## Search over biaxial strain in the (0001) plane for a target mean nearest-neighbour distance of Hf2TiC3 (P-3m1)

For Hf2TiC3 (P-3m1), the biaxial strain in the (0001) plane is varied until the mean nearest-neighbour distance comes to 2.2570 Å, within 0.0020 Å. The calculations use PBE in Quantum ESPRESSO. Calculations are limited to -1.5, -0.75, 0, +0.75 and +1.5 %.

A first calculation at 0 % yields 2.2652 Å. The result so far is too high, and stretching a crystal usually moves its atoms apart. This points to -0.75 %. Result: 2.2566 Å. This matches the target within tolerance. Two runs in total.